I sought the pressure at which the density of RuO4 (P-43n) reaches 4.113 g/cm³ within 0.020 g/cm³, using r2SCAN+D3(BJ) calculations in VASP. Calculations can be carried out only at the following settings: 0, 0.5, 1 and 2 GPa.

My first run used 0 GPa and gave a value of 3.774 g/cm³. Given that pressure raises the density, and that the value so far was too low, the appropriate next setting was 0.5 GPa. At this setting I found 3.887 g/cm³. Since the change was in the right direction but too small, I pushed further, to 1 GPa, and found 3.977 g/cm³. A linear estimate from the last two runs places the target near 1.76 GPa. I therefore ran at 2 GPa, the closest setting available, and obtained 4.126 g/cm³. The result agrees with the target within the tolerance, and the search was complete after four runs.